We look for the thickness of a film with (110) faces at which the surface energy of TiN (rock salt) reaches 2.914 J/m², within 0.010 J/m², using PBE in GPAW 26.7.0. Only the settings 4.5, 6, 7.5 and 9 Å are available for runs.

A first run at 6 Å returns 2.821 J/m².

The value is below the target. With only one point, the direction is unclear, so we try 9 Å and get 2.705 J/m².

The last step did not help, so the other side is tried at 4.5 Å, giving 2.907 J/m².

Since this falls within the tolerance, no further run is needed.

For reference, all runs appear in the following table in order of execution.

| thickness (Å) | surface energy (J/m²) |
|---|---|
| 6 | 2.821 |
| 9 | 2.705 |
| 4.5 | 2.907 |